The aim was to find the share of Te replaced by Se at which the volume per atom of CdTe (zinc blende) reached 35.97 Å³, within 0.30 Å³. This was determined by calculations with PBE in GPAW 26.7.0. Only the settings 0, 25, 50, 75 and 100 % were open to calculation.

At 25 %, the starting point, the result was 34.22 Å³. The result fell short of the target, but one run alone did not indicate the direction. A second run at 50 % gave 32.63 Å³. The previous step had gone the wrong way. With the direction reversed, the next run at 0 % gave 35.86 Å³. The result lay within the tolerance around the target of 35.97 Å³, so no further run was made.